### Screening of crystals of two elements for a target elastic constant C11

The question addressed is which of 10 crystals of two elements has an elastic constant C11 of 69 GPa, within 8 GPa. The elastic constant C11 is calculated one candidate at a time with PW91 in SIESTA.

The following table lists the volume per atom of the candidates, taken from earlier calculations.

```
candidate     structure  volume per atom (Å³)
Mg3P2             P-3m1                 20.11
ZnPt3        Cu3Au type                 15.19
YGa2             P6/mmm                 21.23
NbH2           fluorite                  7.91
Ga2Pt      antifluorite                 18.31
CdSe           wurtzite                 29.27
Pt3Pb        Cu3Au type                 17.87
HgTe        zinc blende                 36.58
VH2            fluorite                  6.20
NiCu3        Cu3Au type                 11.51
```

In choosing candidates, use is made of earlier results for crystals of two elements, in which a lower elastic constant C11 was mostly found where the volume per atom was larger.

A first calculation was made for NbH2, giving 268 GPa. That is too high, so the next candidate should have a larger volume per atom: CdSe, with a volume per atom of 29.27 Å³. It gives 73 GPa. This is the crystal that was looked for, and no further candidates are examined. In total, two runs were required.